We next determine the pressure that gives SrZrRu6Si4 (P6/mmm) a mean nearest-neighbour distance of 2.4873 Å, within 0.0010 Å, through a series of PBEsol calculations in Quantum ESPRESSO. Runs are available at 0, 2, 4 and 8 GPa and at no other settings.

Beginning at 2 GPa, we find 2.5082 Å. The value so far is too high. Since pressure usually brings the atoms closer together, the next run moved to 8 GPa, which gave 2.4878 Å. This is close enough to 2.4873 Å to satisfy the tolerance, and the search stops at this point.